For MgCdSn2O6 (R3), the biaxial strain in the (0001) plane is varied until the strain normal to the plane comes within 0.09 % of −0.62 %, with each setting calculated in VASP 6.6.1 at the PBEsol level. Calculations can be performed only at -1, -0.5, +0.5 and +1 %.

The search is started at −1 %, where 0.92 % is found. The next setting is −0.5 %, since the value so far is too high and a crystal that is stretched in a plane usually gets thinner across it. The run with −0.5 % returns 0.46 %. From a linear estimate based on the last two results, the target is expected near +0.67 %. The closest setting that can be used is +0.5 %, where −0.44 % is obtained. The last step went in the right direction but not far enough, so the next run is made further on, at +1 %. It gives −0.88 %. The search ends without a match. Between +0.5 % and +1 %, which are neighbours among the available settings, the target of −0.62 % is crossed, yet both results fall outside the tolerance. +0.5 % comes closest, giving −0.44 %. Linear interpolation places the target at about +0.70 %.